At which strain along [1-100] under uniaxial stress does the density of Al2O3 (R-3c) reach 3.847 g/cm³, within 0.004 g/cm³? Calculations with MACE-MPA-0 in MACE answer this. Calculations can be done at 0, +1.5, +3 and +4.5 % and at no other setting.

At 0 %, the first run gives 3.876 g/cm³. It is known that stretching a crystal usually lowers its density. With the current value too high, the search continues at +3 %, which yields 3.817 g/cm³.

A straight line through the last two runs reaches the target at about +1.5 %. The nearest setting available is +1.5 %, which gives 3.846 g/cm³. This is within the tolerance, and the search ends.